Our question: at what pressure does the mean nearest-neighbour distance of TiWN2 (R-3m) reach 2.1329 Å, within 0.0008 Å? We answer it with PET-OMat-S calculations in UPET. Our choice is limited to 0, 1.5, 3 and 6 GPa. Any other setting is outside what we can compute.

The first run is at 3 GPa. It gives 2.1296 Å. So far the value is too low. Since pressure usually brings the atoms closer together, the search moves to 0 GPa. That run gives 2.1375 Å.

From a straight line through the last two results, we expect the target near 1.7 GPa. The nearest setting on offer is 1.5 GPa. There we get 2.1334 Å. This is close enough to the target of 2.1329 Å. We stop here.